Goal: the biaxial strain in the (0001) plane at which W4Se3S5 (P3m1) has a volume per atom of 18.25 Å³, within 0.02 Å³. Calculations with PBE+D3(BJ) in GPAW. Runs are possible only at -1.5, -1, -0.5 and 0 %.

Run 1, at -0.5 %, gives 18.10 Å³.

So far the value is too low. It is known that stretching a crystal usually gives it more volume, so the next run uses 0 % and gives 18.25 Å³.

The target of 18.25 Å³ is met within tolerance, so the search stops here.